Sought here is the pressure at which CaCO3 (R-3c) attains a density of 3.012 g/cm³, within 0.010 g/cm³, as calculated with LDA in GPAW 26.7.0. Only the following settings are available for the runs: 0, 2.5, 5 and 7.5 GPa.

A first run at 2.5 GPa results in 2.933 g/cm³. It is known that pressure raises the density. As the current value is too low, the next setting is 5 GPa, and it gives 3.006 g/cm³. With this, the search is complete after two runs.